The pressure at which the volume per atom of Hf (hcp) reaches 21.71 Å³, within 0.04 Å³, is determined from calculations with PBEsol in GPAW. The settings accessible to the calculations are restricted to 0, 1.5, 3 and 4.5 GPa.

Starting at 1.5 GPa, the calculation yields 21.42 Å³. It is known that pressure lowers the volume per atom. With the value so far too low, 0 GPa was therefore calculated next, giving 21.69 Å³. The target value, 21.71 Å³, is thus reached within the tolerance, and the search was stopped.